## Matching a wanted mean nearest-neighbour distance within crystals that contain nitrogen

Which of 14 crystals that contain nitrogen has a mean nearest-neighbour distance of 1.974 Å, within 0.010 Å? We calculate the mean nearest-neighbour distance for one candidate at a time with PBE in the unnamed code.

The following table gives the mean atomic mass of the candidates, known before the search.

\begin{tabular}{lr}
\hline
candidate & mean atomic mass (u) \\
\hline
ScAl2InN4 (P3m1) & 34 \\
ZrNbCN (Pmm2) & 53 \\
AlGa2N3 (P3m1) & 35 \\
WMo3N4 (P-6m2) & 66 \\
NbVN2 (Imm2) & 43 \\
Ta2NbN3 (P-62m) & 83 \\
GaInN2 (P-4m2) & 53 \\
Y4AlGaN6 (Cm) & 45 \\
SrCu2N2 (P2/m) & 49 \\
Nb4VN5 (C2/m) & 49 \\
ZrSi2Ge2SnN8 (Pm) & 37 \\
YAlIn2N4 (Pmm2) & 50 \\
ScAlIn2N4 (P-42m) & 45 \\
ZrNbAlN3 (I4mm) & 42 \\
\hline
\end{tabular}

Earlier results for crystals that contain nitrogen show that those with a higher mean atomic mass mostly have a larger mean nearest-neighbour distance. This guides the choice of the next candidate.

The first candidate is Nb4VN5, with a mean nearest-neighbour distance of 2.146 Å. To bring the result down toward the target, we choose a lower mean atomic mass: ScAl2InN4 with 34 u, giving 1.973 Å. That identifies the crystal in question, which ends the search after two runs.